# Finding the biaxial strain in the (001) plane that gives In3As2P (Imm2) a wanted strain normal to the plane

For In3As2P (Imm2), we look for the biaxial strain in the (001) plane that brings the strain normal to the plane to −2.0 %, within 0.2 %. Each setting is calculated with PET-OMAD-S+D3(BJ), using UPET. Only the following settings can be run: -1.6, -0.8, +0.8 and +1.6 %.

We start at −0.8 % and obtain 1.0 %. The value so far is too high. Since a crystal that is stretched in a plane usually gets thinner across it, the next setting should lie on the side that corrects this, so the next run uses +0.8 %. It gives −1.0 %. Drawing a straight line through the last two points puts the target near +1.60 %. We run at +1.6 %, the closest setting, and get −2.0 %. The result falls within the tolerance. No further runs are needed.